The question here is which biaxial strain in the (100) plane gives CoPtSiGe (Pm) a density of states near the Fermi level of 0.280 states/eV per atom, within 0.004 states/eV per atom. We calculate the density of states near the Fermi level with PBE, using SIESTA. We first relax all structures with PBEsol and then carry out the calculations on them. Only the settings -1.5, 0, +1.5 and +3 % are open to us for calculations.

At +3 %, our first run yields 0.200 states/eV per atom. I start at one end of the range, and the result falls short. This leaves settings on one side only. With +1.5 %, the value becomes 0.210 states/eV per atom. Since the last step brings us closer without reaching the target, we go on to 0 %, which gives 0.251 states/eV per atom. Drawing a straight line through the last two results, we place the target at about -1.1 %. At -1.5 %, the nearest setting we can use, the result is 0.281 states/eV per atom. This lies within the tolerance of the target, so the search ends after four runs.